Screening crystals of space group Immm by formation energy

Search among 11 crystals of space group Immm for a formation energy of -0.51 eV/atom within 0.07 eV/atom, calculating one candidate at a time with PBE+U in VASP. Volume per atom for each candidate, from earlier calculations:

| candidate | volume per atom (Å³) |
|---|---|
| Gd3Ga8Au2Hg | 20.09 |
| Sr3Fe2O5 | 15.02 |
| Gd3In5Ir6 | 20.91 |
| Gd3Pd4Si4 | 18.40 |
| Gd3Ni4Si2P2 | 16.43 |
| Gd3Ga9Pt2 | 19.09 |
| MnNi2O3 | 9.97 |
| Mn3Fe4PbO12 | 10.83 |
| Gd3Ga8IrRu2 | 18.68 |
| Ba2Fe2CuO5 | 14.65 |
| Ba2SrNi2O5 | 16.10 |

For crystals of space group Immm, earlier results link a larger volume per atom mostly to a higher formation energy, which guides the next choice.

1. Run 1 is MnNi2O3, with formation energy at -1.48 eV/atom.
2. The result is too low, so Ba2Fe2CuO5 follows, its volume per atom larger at 14.65 Å³. Result -1.97 eV/atom.
3. Ba2Fe2CuO5 moved away from the target, against the rule of thumb, so volume per atom is not all that counts. The search continues. Since the result was too low, Gd3In5Ir6 was chosen next for its larger volume per atom of 20.91 Å³. A value of -0.42 eV/atom was obtained.
4. By a straight line through the last two points, the target lies near 20.55 Å³ in volume per atom. Gd3Ga8Au2Hg (20.09 Å³) is nearest and gives -0.49 eV/atom.

This is the crystal sought, found after four runs.